Finding the pressure at which Si3GeO8 (Immm) has the required lattice parameter a

At which pressure does the lattice parameter a of Si3GeO8 (Immm) reach 5.4999 Å, within 0.0010 Å? This is answered with MACE-MPA-0 calculations in MACE 0.3.16. Calculations can be carried out only at the following settings: 0, 2, 4, 6 and 8 GPa.

The first run, at 6 GPa, gives 5.4815 Å. At this stage the value is too low. Given that pressure usually shortens the lattice parameters, 4 GPa is the setting to try next, and it gives 5.4888 Å. This moved toward the target without reaching it, so 2 GPa is tried next and gives 5.4959 Å. Next, a linear estimate through the last two runs gives about 0.9 GPa, so the run is made at 0 GPa, the nearest available. It gives 5.5028 Å. Since 0 GPa and 2 GPa are adjacent settings whose results enclose the target of 5.4999 Å, no further setting can be tried, and neither result is within the tolerance. The closest value is 5.5028 Å, from 0 GPa. By linear interpolation, the target would be reached at about 0.8 GPa.